**Picking a crystal by its density: a look at crystals of space group Pm that contain sulfur**

We are looking for a crystal with a density of 4.39 g/cm³, within 0.09 g/cm³, among 11 crystals of space group Pm that contain sulfur. The density of each candidate is calculated with Stillinger-Weber in LAMMPS, one by one.

Each candidate's mean atomic mass is known in advance, as the table shows:

```
candidate,mean atomic mass (u)
Zn4SeS3,54.58
Hg6TeSe3S2,136.01
Zn8TeSe2S5,60.56
Zn8Cd2Te5Se4S,86.69
ZnCd2HgS4,77.38
Zn7HgS8,57.17
Zn4Se3S,66.31
Zn2Cd2SeS3,66.34
Cd4TeSeS2,90.04
Cd2Hg2Te3S,130.11
Zn8Cd2Te3Se4S3,77.14
```

Among crystals of space group Pm that contain sulfur, a higher mean atomic mass has mostly gone together with a higher density in earlier results. That helps decide which candidate to try.

First up is Cd2Hg2Te3S, and its density is 6.89 g/cm³. The value lies above the target. A crystal with a lower mean atomic mass should help, so Zn2Cd2SeS3 (66.34 u) is next, giving 4.81 g/cm³. That is too high, so the next pick has a lower mean atomic mass: Zn7HgS8, at 57.17 u. It gives 4.64 g/cm³. The result is above the target, so we turn to a crystal with a lower mean atomic mass, namely Zn4SeS3 (54.58 u), which gives 4.38 g/cm³. That matches the target of 4.39 g/cm³, so this crystal is the one the search was after.